Here is how I looked for the pressure that brings the lattice parameter a of PtIrGe2 (Pmn2_1) to 3.60 Å, within 0.01 Å. All runs used PBEsol in VASP 6.6.1. Keep in mind that the calculations can only be done at 0, 3, 6, 9 and 12 GPa.

The first run, at 3 GPa, gave 3.66 Å.

With the current value too high, and given that pressure usually shortens the lattice parameters, the sensible next step was 6 GPa. It produced 3.64 Å.

From a linear estimate through the last two runs, the target should be at about 12.0 GPa. At 12 GPa, the nearest available setting, the result was 3.60 Å.

With that, the target of 3.60 Å is met within the tolerance, and the search is done.